Control of minimum optical phonon frequency in BiFeO3 (R3c) by pressure

At what pressure does the minimum optical phonon frequency of BiFeO3 (R3c) reach 106.89 cm⁻¹, within 0.80 cm⁻¹? Calculations with PBEsol in the unnamed code are used to answer this. Calculations are available only at 0, 2.5, 5, 7.5 and 10 GPa.

The search begins at 0 GPa, with a result of 89.72 cm⁻¹. The value from the first run, at the end of the range, is too low. The search therefore continues on the one remaining side with 2.5 GPa, which yields 94.81 cm⁻¹.

A linear estimate from the last two runs places the target near 8.4 GPa. The closest setting that can be run is 7.5 GPa, and it gives 103.00 cm⁻¹. From a linear estimate through the last two points, the target lies at about 9.9 GPa. The run at the nearest available setting, 10 GPa, gives 106.46 cm⁻¹. With this result inside the tolerance, the search is complete after four runs.